Dependence of the mean nearest-neighbour distance of Ni2PdPtGe4 (Pm) on the share of Ge replaced by Si

The question is at which share of Ge replaced by Si the mean nearest-neighbour distance of Ni2PdPtGe4 (Pm) reaches 2.372 Å, within 0.004 Å. Calculations with MACE-MPA-0 in MACE 0.3.16 provide the answer. Only the settings 0, 25, 50, 75 and 100 % can be examined, as the runs are restricted to these values.

At 100 %, the initial run yields 2.341 Å. With the first run placed at one end of the range of settings and its result too low, the remaining candidates all lay on one side, and the following run, at 75 %, gave 2.346 Å.

A further step in the same direction, to 25 %, yields 2.389 Å. A straight line through the last two results reaches the target at about 45 %. The nearest available setting is 50 %, which gives 2.371 Å. This is close enough to the target of 2.372 Å, and the search ended after four runs.